**Finding the biaxial strain in the (0001) plane that gives SnSe2 (CdI2 type) a chosen mean nearest-neighbour distance**

This section searches for the biaxial strain in the (0001) plane that gives SnSe2 (CdI2 type) a mean nearest-neighbour distance of 2.749 Å, within 0.002 Å, using PBE+D3(BJ) in GPAW 26.7.0. The available settings are -2, -1, 0, +1 and +2 %. Calculations at any other setting cannot be requested.

Our first setting is +1 %. The result is 2.737 Å. The next run uses +2 %. It was chosen because the value so far is too low and because stretching a crystal usually moves its atoms apart. The result is 2.748 Å. That is close enough to 2.749 Å to fall within the tolerance, and the search stops after two runs.